Which of these 13 crystals of space group I4/mmm has a maximum zone-centre phonon frequency without LO shift of 700.4 cm⁻¹, give or take 20.0 cm⁻¹? We work through them one by one with PET-MAD-S 1.6+D3(BJ) runs in UPET. Below is the volume per atom per candidate, as found in earlier calculations.

```json
[
  {"candidate": "CaSe2", "volume per atom (Å³)": 26.1},
  {"candidate": "Ag5Cl4F", "volume per atom (Å³)": 21.0},
  {"candidate": "YSc4N5", "volume per atom (Å³)": 11.9},
  {"candidate": "Ag5I4F", "volume per atom (Å³)": 27.1},
  {"candidate": "Ca4CI4", "volume per atom (Å³)": 28.8},
  {"candidate": "Ca4CBr4", "volume per atom (Å³)": 24.3},
  {"candidate": "Sc4InN5", "volume per atom (Å³)": 11.4},
  {"candidate": "Sc4AlN5", "volume per atom (Å³)": 10.6},
  {"candidate": "NaBrF", "volume per atom (Å³)": 18.8},
  {"candidate": "Ba3Y2S6", "volume per atom (Å³)": 30.1},
  {"candidate": "Sc4GaN5", "volume per atom (Å³)": 10.8},
  {"candidate": "Ag5Br4F", "volume per atom (Å³)": 23.2},
  {"candidate": "Sr2TiO4", "volume per atom (Å³)": 13.5}
]
```

Earlier work on crystals of space group I4/mmm suggests a rule of thumb: where the volume per atom is larger, the maximum zone-centre phonon frequency without LO shift is mostly lower. We follow it here.

The first run is Sc4InN5, giving 643.2 cm⁻¹. Too low, so we chose Sc4AlN5, with a smaller volume per atom of 10.6 Å³. It gives 783.0 cm⁻¹. Since the value exceeds the target, the next candidate is Sc4GaN5, whose volume per atom is larger at 10.8 Å³. Its result is 710.2 cm⁻¹. That matches 700.4 cm⁻¹ within the tolerance, so this is our crystal.